There are 11 crystals that contain aluminium to choose from. We look for one with a Young's modulus of 143 GPa, within 9 GPa, calculating one candidate at a time with MACE-MPA-0+D3(BJ) in MACE.

The table below lists the formation energy of each candidate, as known from earlier calculations.

```
candidate	structure	formation energy (eV/atom)
Al6Ga2Te3Se5	Pm	-0.5051
AlGa3In4Se4S4	Pm	-0.6117
AlInCu2O4	C2/m	-1.6877
AlGa3In2Sb2As4	Cm	-0.2044
Mg4NbAlO8	I-4	-2.8282
AlGa5SbAs5	P2	-0.2899
Al3As2PO12	C2	-2.3888
ScAl2GaO6	R3	-3.0589
AlHO2	Pnnm	-2.5137
YAlGa2N4	Cmm2	-0.9715
Al2CuAgSe4	I-4	-0.5834
```

Among crystals that contain aluminium, a higher formation energy has in earlier results mostly gone together with a lower Young's modulus. The search draws on this tendency. For AlGa3In2Sb2As4, the first candidate, the calculation yields 69 GPa. Too low a result points to a crystal with a lower formation energy. The choice is YAlGa2N4, with -0.9715 eV/atom. It yields 139 GPa. The tolerance is satisfied. The search ends with this crystal.